Among 10 crystals that contain caesium, one with a mean nearest-neighbour distance of 2.66 Å within 0.02 Å is searched for. Each candidate is calculated in turn with PBEsol using the unnamed code. The following table gives the mean atomic mass of each candidate, known in advance.

```
candidate	structure	mean atomic mass (u)
Cs2TeI6	Fm-3m	128.31
Cs2O	Pnnm	93.94
Cs2LiSbI6	Fm-3m	115.59
CsCuMoS4	F-43m	60.09
Cs2InCuCl6	Fm-3m	65.69
CsPbCl3	R3m	89.29
CsPbBr3	Pnma	115.96
Cs2AuPCl6	P4/mmm	70.65
CsRbPb2Cl6	Pmn2_1	84.55
CsTe2Se6	R-3m	95.77
```

In choosing among the candidates, use is made of the observation that, for crystals that contain caesium, a higher mean atomic mass mostly goes with a larger mean nearest-neighbour distance. Cs2TeI6 is calculated first, giving 3.19 Å. This is too high, so a crystal with a lower mean atomic mass is taken next: CsRbPb2Cl6, with 84.55 u. It gives 2.93 Å. Too high. A lower mean atomic mass is chosen next, that of CsCuMoS4 (60.09 u), which yields 2.47 Å. A straight line through the last two points meets the target at a mean atomic mass of about 70.19 u. The nearest remaining crystal is Cs2AuPCl6 (70.65 u), which gives 2.65 Å. The crystal sought is thus identified after four runs.